Among 8 crystals that contain sulfur, I looked for one with a band gap of 1.505 eV within 0.060 eV, calculating the band gap with TASK in GPAW 26.7.0 for one candidate at a time. Before these calculations, I had relaxed all structures with HSE06+D3. I list below the mean atomic mass of each candidate, which is known in advance.

```
candidate  structure  mean atomic mass (u)
ZrS2       CdI2 type                  51.8
CS2           rutile                  25.4
ZrSeS           P2/m                  67.4
GaS             R-3m                  50.9
ZrS3          P2_1/m                  46.9
MoS2        P6_3/mmc                  53.4
WS2              R3m                  82.7
SnS2       CdI2 type                  60.9
```

Among crystals that contain sulfur, a higher mean atomic mass has in earlier calculations mostly gone together with a smaller band gap, and I relied on this to choose the next candidate.

I started the search with ZrS2, whose band gap came out as 1.754 eV. Since the result is above the target, the next candidate was SnS2, with a higher mean atomic mass of 60.9 u. This gave 2.382 eV. With SnS2, the value went the wrong way, despite the rule of thumb. I conclude that the mean atomic mass is not all that counts, and I continued with the remaining candidates. Since the result is above the target, the next candidate was WS2, with a higher mean atomic mass of 82.7 u. This gave 1.491 eV. With this result inside the tolerance, I identified this crystal as the one sought.